Among 9 crystals that contain gold, the crystal with a degree of spin polarisation near the Fermi level of 75.8 %, within 2.0 %, was searched for by calculating candidates individually with LDA in SIESTA 5.4.2. For reference, the previously calculated volume per atom of each candidate is given in the table.

```
candidate   structure  volume per atom (Å³)
Fe2Ni3Au3        Pmmm                 12.98
NiAu             R-3m                 13.74
FeAu             R-3m                 14.26
MnAu2          I4/mmm                 15.63
InCoCuAu        F-43m                 14.25
InNi3Au3Sn       Pmm2                 16.13
InCo3Au3Sn       Pmm2                 16.32
MnAu        CsCl type                 15.24
Mn2AuPd       Heusler                 14.60
```

The selection relied on a trend seen in earlier results for crystals that contain gold, in which a larger volume per atom usually accompanies a lower degree of spin polarisation near the Fermi level. For the first candidate, NiAu, the calculation gave 60.3 %. With the result below the target, the search moved to Fe2Ni3Au3, whose volume per atom is smaller at 12.98 Å³, and obtained 75.7 %. As the value lies within the tolerance, this is the crystal sought, found after two runs.